## A search over crystals of two elements for a given minimum direct gap

Which of 8 crystals of two elements has a minimum direct gap of 8.42 eV, within 0.30 eV? The minimum direct gap is calculated for one candidate at a time, with AK13 in VASP 6.6.1. All structures were first relaxed with HSE06+D3, and the calculations were then performed on them. The table below lists the candidates together with their mean atomic mass, which is already known.

| candidate | structure | mean atomic mass (u) |
|---|---|---|
| MoSe2 | R3m | 85 |
| InSe | R3m | 97 |
| Te2C | P4_2/mnm | 89 |
| CS2 | rutile | 25 |
| WS2 | P6_3/mmc | 83 |
| CO2 | Pnma | 15 |
| CO2 | rutile | 15 |
| SiS2 | CdI2 type | 31 |

In earlier results for crystals of two elements, the mean atomic mass and the minimum direct gap mostly move in opposite directions: a higher mean atomic mass goes with a smaller minimum direct gap. This is used to select the next candidate.

We begin with WS2, which gives 1.94 eV.

The result falls short of the target. The next candidate therefore has a lower mean atomic mass: CO2 (Pnma) (15 u), which gives 8.58 eV.

This agrees with the target of 8.42 eV within the tolerance, which identifies the crystal sought after two runs.